The target is a minimum direct gap of 2.842 eV within 0.100 eV. Candidates are 11 crystals of three elements, calculated successively with PBE in ABINIT 10.8.3. Before these calculations, each structure was relaxed with r2SCAN. The mean atomic mass, already known, is listed for each candidate:

| candidate | structure | mean atomic mass (u) |
|---|---|---|
| CaCN2 | R-3m | 20.03 |
| K4ZnSb2 | C222_1 | 66.47 |
| TiSi2O6 | C2/c | 22.23 |
| CaSnO3 | cubic perovskite | 41.36 |
| Pb3SeS2 | I4/mmm | 127.45 |
| CsGeI3 | cubic perovskite | 117.25 |
| NbRhO4 | I4_1md | 43.30 |
| CsSnI3 | cubic perovskite | 126.46 |
| Zr3HfO8 | C2/m | 48.35 |
| Cd3TeSe2 | P6_3mc | 103.80 |
| CsPbI3 | cubic perovskite | 144.16 |

For crystals of three elements, earlier results link a higher mean atomic mass mostly to a smaller minimum direct gap. This guides the selection.

For Cd3TeSe2, the first candidate, the minimum direct gap is 0.156 eV. Too low. A lower mean atomic mass is needed, so TiSi2O6 (mean atomic mass 22.23 u) is calculated, giving 3.494 eV. From a straight line through the last two points, the target lies at a mean atomic mass near 38.16 u. We calculate CaSnO3 (41.36 u) and obtain 2.793 eV. The search stops here: this is the crystal sought.